## Determination of the biaxial strain in the (0001) plane at which Mo4Te3 (R-3m) attains a specified volume per atom

At what biaxial strain in the (0001) plane does the volume per atom of Mo4Te3 (R-3m) reach 20.6 Å³, within 0.1 Å³? Calculations with PBE in VASP 6.6.1 are used to answer this. The available runs are limited to the settings -0.8, 0, +0.8 and +1.6 %.

The initial run is made at +0.8 % and gives 20.3 Å³. The last value was too low, and stretching a crystal usually gives it more volume. Accordingly, +1.6 % is tried next and yields 20.6 Å³. This falls within the tolerance of the target, so the search ends.